### Finding the biaxial strain in the (001) plane that gives KNbO3 (cubic perovskite) a target volume per atom

Calculations with PBEsol in VASP are used to find at which biaxial strain in the (001) plane the volume per atom of KNbO3 (cubic perovskite) comes to 12.45 Å³, within 0.04 Å³. The available settings are -2, -1, 0, +1 and +2 %. No other settings can be run.

The search begins at +1 %, which gives 12.88 Å³. The value so far is too high. Since stretching a crystal usually gives it more volume, the next setting is 0 %. It gives 12.67 Å³. Drawing a straight line through the last two results gives about -1.0 %. At -1 %, the nearest setting, the result is 12.46 Å³. This value is within the tolerance of the target. The search took three runs in total.